The question here is the biaxial strain in the (100) plane at which the density of Sr2TaInO6 (C2/m) comes to 6.666 g/cm³, within 0.010 g/cm³. It is answered by calculations with PET-OMat-S+D3(BJ) in UPET. Calculations can be done at 0, +1, +2 and +3 % and at no other setting.

The search begins at 0 %, with a result of 6.925 g/cm³.

It is known that stretching a crystal usually lowers its density. With the current value too high, the search continues at +1 %, which yields 6.839 g/cm³.

By a linear estimate from the last two runs, the target lies at about +3.0 %. The next run is at +3 %, the nearest available setting, and gives 6.662 g/cm³.

This is within the tolerance, and the search ends.